Biaxial strain in the (100) plane as a means of setting the volume per atom of LaTa2AlO8 (C2)

Calculations with PBE in VASP are used to locate the biaxial strain in the (100) plane at which the volume per atom of LaTa2AlO8 (C2) reaches 13.72 Å³ to within 0.03 Å³. Runs are limited to -1, 0, +1 and +2 %, and no intermediate settings are available.

Starting at 0 %, we obtain 13.51 Å³. Physically, stretching a crystal usually gives it more volume. As the value so far is too low, the next run was made with +2 %, which yields 13.93 Å³.

A straight line through the last two runs reaches the target at about +1.0 %. The nearest available setting is +1 %, which gives 13.72 Å³. The deviation from the target is now within the tolerance. In all, three runs were made.